This part of the report searches for the share of Ge replaced by Si that gives AlMoGe (P3_212) a lattice parameter c of 6.610 Å, within 0.006 Å, based on calculations with PBE in CP2K 2026.2. Only the settings 0, 33.3, 66.7 and 100 % were available for the runs.

Starting at 0 %, the calculation returns 6.725 Å. Run one used an end setting and came out too high. That leaves settings on one side only. Next is 33.3 %, which gives 6.686 Å.

From a linear estimate based on the last two runs, the target should be reached at about 98 %. Running at the nearest available setting, 100 %, gives 6.612 Å. As this falls within the allowed deviation from 6.610 Å, the search stopped here, having taken three runs in total.